## The effective hole mass as a criterion for choosing among crystals of space group Cm

This section searches 10 crystals of space group Cm for an effective hole mass of 0.24 mₑ, with a tolerance of 0.02 mₑ. The calculations use GLLB-SC in GPAW 26.7.0 and proceed candidate by candidate. The crystal structures had been relaxed beforehand with a different method, r2SCAN. Previous calculations supply the band gap for all candidates. They are listed below.

| candidate | band gap (eV) |
|---|---|
| Zn3HgTe2Se2 | 0.755 |
| Al5GaAs6 | 2.462 |
| Zn2BeHg3S6 | 1.439 |
| Si2Ge2Sn | 0.546 |
| Al5GaP6 | 2.748 |
| Al5GaSb6 | 1.488 |
| Mg2ZnCdSeS3 | 3.762 |
| ZnCd3HgSe5 | 0.943 |
| Mg5CdSe4S2 | 4.553 |
| Si13Ge | 1.019 |

Among crystals of space group Cm, a larger band gap has mostly gone with a larger effective hole mass in earlier results. The search uses this to choose among the candidates. For Al5GaSb6, the first candidate, the calculation yields 0.18 mₑ. The value lies below the target. A larger band gap is called for, and Al5GaAs6, at 2.462 eV, gives 0.25 mₑ. The tolerance is satisfied. The search ends with this crystal.